Finding the share of P replaced by N that gives GaP (zinc blende) a chosen longitudinal speed of sound

Calculations with PBEsol, run in VASP, can tell us at which share of P replaced by N the longitudinal speed of sound of GaP (zinc blende) comes to 7.3 km/s, within a tolerance of 0.1 km/s. The calculations can only be carried out at a fixed set of settings, namely 0, 25, 50, 75 and 100 %.

The first run, at 50 %, gives 6.4 km/s. This falls short of the target. One result alone cannot tell us the direction to go, so we try 0 % next and get 6.1 km/s. The wrong direction, as it turned out. A run at 75 %, on the other side, yields 6.8 km/s. The result has moved toward the target but has not reached it, so we continue to 100 % and get 7.3 km/s. That result lies within the tolerance, and the search ends here, after four runs.